Screening crystals of the Cu3Au type by elastic constant C12

Calculations with r2SCAN in GPAW 26.7.0 are run on one candidate at a time to find which of 10 crystals of the Cu3Au type has an elastic constant C12 of 51.1 GPa, within 5.0 GPa. Earlier calculations give the mean nearest-neighbour distance of each candidate, and these values are listed in the following table.

| candidate | mean nearest-neighbour distance (Å) |
|---|---|
| Pd3Ru | 2.7450 |
| TiNi3 | 2.5277 |
| Au3Pd | 2.8918 |
| Mg3Sn | 3.1485 |
| LuGa3 | 2.9427 |
| YSn3 | 3.3196 |
| Mg3Bi | 3.2389 |
| AgAu3 | 2.9229 |
| TiZn3 | 2.7456 |
| FeNi3 | 2.4888 |

The choice of candidates followed a trend seen in earlier results for crystals of the Cu3Au type, where a larger mean nearest-neighbour distance mostly comes with a lower elastic constant C12.

Calculating TiZn3 first yields an elastic constant C12 of 99.9 GPa. That result is too high, so the next candidate is a crystal with a larger mean nearest-neighbour distance: LuGa3, whose mean nearest-neighbour distance is 2.9427 Å. It gives 48.0 GPa. That result matches the target of 51.1 GPa, so this crystal is the one that was sought.